Sought is the thickness of a film with (110) faces that brings the electron affinity of CuInS2 (I-42d) to 4.0 eV, to within 0.1 eV, as calculated with PBEsol in VASP. Runs can be done only at 3.9, 5.8, 7.8 and 9.7 Å.

Run one is made at 7.8 Å and gives 4.4 eV.

That is too high, and one run alone does not show which way to go, so a second run is made at 3.9 Å. It gives 4.0 eV.

At 3.9 Å the result is 4.0 eV, which meets the target of 4.0 eV. That took two runs in all.